**Finding the right biaxial strain in the (11-20) plane for a chosen strain normal to the plane in WMo6C7 (P-6m2)**

At which biaxial strain in the (11-20) plane does the strain normal to the plane of WMo6C7 (P-6m2) reach 0.7 %, to within 0.1 %? Calculations with MACE-MPA-0 in MACE can answer that. The calculations can only be run at a fixed set of settings: -1.6, -0.8, +0.8 and +1.6 %.

At +0.8 %, the starting point, the result is -0.7 %.

It is well established that a crystal that is stretched in a plane usually gets thinner across it. Given that the current value is too low, -1.6 % is the natural next choice, and it yields 1.4 %.

By a linear estimate from the last two runs, the target lies near -0.80 %. The run at -0.8 %, the nearest setting available, gives 0.7 %.

Close enough: the search is complete.